## Adjustment of the product of resistivity and mean free path of Ir (fcc) through the biaxial strain in the (001) plane

The biaxial strain in the (001) plane at which the product of resistivity and mean free path of Ir (fcc) reaches 3.563 ×10⁻¹⁶ Ω m², within 0.010 ×10⁻¹⁶ Ω m², is determined from calculations with PBEsol in the unnamed plane-wave code. The set of settings for which runs are possible is limited to -3, -1.5, 0, +1.5 and +3 %.

A first run at +3 % gives 3.752 ×10⁻¹⁶ Ω m².

Since the value at the extreme setting used first was too high, the search was continued on the only remaining side, with +1.5 %. A value of 3.711 ×10⁻¹⁶ Ω m² was obtained.

The straight line through the two latest values crosses the target at roughly -3.9 %. Accordingly, -3 % is chosen as the nearest available setting, and 3.558 ×10⁻¹⁶ Ω m² is obtained.

The target value, 3.563 ×10⁻¹⁶ Ω m², is thus reached within the tolerance, and the search was stopped.

The runs are summarized below in chronological order.

| strain (%) | resistivity × mean free path (×10⁻¹⁶ Ω m²) |
|---|---|
| 3 | 3.752 |
| 1.5 | 3.711 |
| -3 | 3.558 |